For ScAl3 (Cu3Au type), a Fermi velocity of 7.85 ×10⁵ m/s is wanted, within 0.05 ×10⁵ m/s. The pressure that gives it is found from PBE calculations in PySCF. No settings other than 0, 4, 8 and 12 GPa can be used for the runs.

The search is started at 8 GPa. The result is 7.70 ×10⁵ m/s. The value is too low. Which way to go cannot be told from one run. A second run at 12 GPa gives 7.95 ×10⁵ m/s. Between 8 GPa and 12 GPa, no further settings are available. The target of 7.85 ×10⁵ m/s falls between their results, but neither is within the tolerance. The closer value, 7.95 ×10⁵ m/s, is given by 12 GPa. By a straight line between the two results, the target would be reached at about 10.4 GPa.